We calculate the band gap of 14 crystals that contain beryllium one after the other with SCAN in VASP 6.6.1, until a value lies within 0.1 eV of 7.8 eV. Values of mean nearest-neighbour distance from earlier calculations are available for all candidates and are shown in the following table.

```
candidate,structure,mean nearest-neighbour distance (Å)
BeTe,rock salt,2.669
MgBe2P2,P-3m1,2.294
ZrBeSi,P6_3/mmc,2.369
Na2Be2SbAs,P-6m2,2.596
BeO,zinc blende,1.642
BeTe,zinc blende,2.442
BeS,zinc blende,2.104
Mg2BeCd2HgS6,Pm,2.351
BeTe,NiAs type,2.674
Be2SeS,P-4m2,2.150
BeNi,CsCl type,2.231
BeS2,Cccm,2.085
BeSe,zinc blende,2.232
ZnBePb2As4,I-42m,2.406
```

Earlier results for crystals that contain beryllium show that those with a larger mean nearest-neighbour distance mostly have a smaller band gap. This guides the choice of candidates. We start with MgBe2P2: 1.0 eV. Since the value is below the target, the next candidate has a smaller mean nearest-neighbour distance: BeO at 1.642 Å, giving 7.8 eV. The search therefore ends: this is the crystal sought.